Which of 9 manganese-doped crystals that contain selenium has a substitution energy of 3.388 eV, within 0.090 eV? We calculate the substitution energy for one candidate at a time with PET-OMat-S in UPET. For reference, the following table lists the distance to the site's neighbours of each candidate, taken from earlier calculations.

| candidate | crystal structure | defect | mean distance to neighbours (Å) |
|---|---|---|---|
| Cd4SeS3 | Pmm2 | Mn-doped, cell of 32 atoms | 2.441 |
| CdSe | zinc blende | Mn-doped, cell of 32 atoms | 2.558 |
| ScBiSb2Se6 | – | Mn-doped, sheet, cell of 40 atoms | 2.748 |
| PdSe2 | Pa-3 | Mn-doped, cell of 24 atoms | 2.408 |
| KNi2Se2 | I4/mmm | Mn-doped, cell of 25 atoms | 2.450 |
| ZnCu2GeSe4 | I-42m | Mn-doped, cell of 32 atoms | 2.499 |
| KFeSe2 | C2/c | Mn-doped, cell of 32 atoms | 2.324 |
| MgSe | zinc blende | Mn-doped, cell of 54 atoms | 2.554 |
| GaCuSe2 | I-42d | Mn-doped, −1.6% biaxial strain in the (001) plane, cell of 32 atoms | 2.483 |

Earlier results for manganese-doped crystals that contain selenium show that those with a larger distance to the site's neighbours mostly have a higher substitution energy, which helps guide the choice here.

1. Starting with Mn-doped PdSe2, the calculation gives -0.345 eV.
2. The value falls short, so we move to Mn-doped ScBiSb2Se6, with a larger distance to the site's neighbours of 2.748 Å, and obtain 3.334 eV.

This crystal fits the target of 3.388 eV, which ends the search.